The question addressed here is which of 12 crystals that contain carbon reaches a formation energy of 0.54 eV/atom, allowing a deviation of 0.06 eV/atom. Candidates were calculated singly with r2SCAN in the unnamed code.

The volume per atom of each candidate is known from earlier calculations and is listed in the table below.

| candidate | volume per atom (Å³) |
|---|---|
| TiNbC2 (R-3m) | 10.71 |
| Ge5C3 (P-43m) | 14.37 |
| HgSnCO (R3m) | 16.66 |
| VSiC2 (P-4m2) | 11.11 |
| GeSnCO (P3m1) | 15.42 |
| Sc2GaC2 (I4/mmm) | 13.74 |
| Nb2WCN2 (P-6m2) | 10.83 |
| Ti5Al2C3 (R-3m) | 13.15 |
| TaC (P-62m) | 12.11 |
| TiTaSiC3 (Imm2) | 9.97 |
| V3Al2WC2 (P3m1) | 12.20 |
| Ge3C (P-3m1) | 17.53 |

Earlier results for crystals that contain carbon show that those with a larger volume per atom mostly have a higher formation energy. This tendency guides the choice of the next candidate. The first candidate is HgSnCO, whose formation energy comes out as 0.05 eV/atom. As the result falls short of the target, the search moves to a larger volume per atom. The next candidate, Ge3C (17.53 Å³), yields 0.55 eV/atom. Since the value is within the tolerance, this crystal is identified as the one sought, and no further candidates need to be examined.